**Screening of crystals of space group P-42m for a target lattice parameter a**

The task is to find which of 10 crystals of space group P-42m has a lattice parameter a of 5.71 Å, within 0.04 Å. Single-candidate runs with PET-MAD-S 1.6 in UPET are used.

The following table gives the mean atomic mass, known beforehand, for every candidate.

| candidate | mean atomic mass (u) |
|---|---|
| Cu2AuAsTe4 | 113.67 |
| Y2TiAlN4 | 38.59 |
| Li6WSiS8 | 31.88 |
| BaNaGa2InP4 | 59.83 |
| Zr2HfTiO8 | 44.73 |
| Y4P2Se2S | 67.51 |
| Cu2AuAsSe4 | 89.36 |
| MgZn2CdS4 | 49.46 |
| Si14GePb | 42.06 |
| Cu2AuAsS4 | 65.90 |

Among crystals of space group P-42m, a higher mean atomic mass mostly goes with a larger lattice parameter a, according to earlier results. The choice of the next candidate follows this trend. First, Y2TiAlN4 is calculated, giving 4.85 Å. This is too low, so a crystal with a higher mean atomic mass is next: Cu2AuAsSe4, with a mean atomic mass of 89.36 u. It gives 5.71 Å. This is within the tolerance of the target, so this crystal is the one sought.